## Target transverse speed of sound in crystals of space group P2_1/m

Which of 10 crystals of space group P2_1/m has a transverse speed of sound of 2.15 km/s, within 0.07 km/s? The transverse speed of sound is calculated with MACE-MPA-0+D3(BJ) in MACE 0.3.16, one candidate at a time.

For guidance, here is the known mean atomic mass of each candidate:

| candidate | mean atomic mass (u) |
|---|---|
| Ge2SnN4 | 45.71 |
| CdBiBrO2 | 86.66 |
| La2Si2O7 | 40.54 |
| BaCSIN | 64.46 |
| ScAlInN3 | 38.13 |
| Sb4Te3S3 | 96.60 |
| HfGeO4 | 52.52 |
| LuYO3 | 62.37 |
| SiGeSnN4 | 39.35 |
| Lu2Si2O7 | 47.10 |

The choice is guided by earlier results. For crystals of space group P2_1/m, a higher mean atomic mass mostly means a lower transverse speed of sound.

We start with Sb4Te3S3, which gives 1.09 km/s. The value falls short. A lower mean atomic mass should help, so LuYO3 (62.37 u) is next. It gives 2.57 km/s. The result is above the target, so we pick a crystal with a higher mean atomic mass. This is BaCSIN, with 64.46 u. It yields 1.63 km/s. The search ends without a match. The results so far and the search rule place the wanted mean atomic mass between 62.37 u and 64.46 u. None of the untried candidates falls in that range. The closest result was 2.57 km/s, for LuYO3.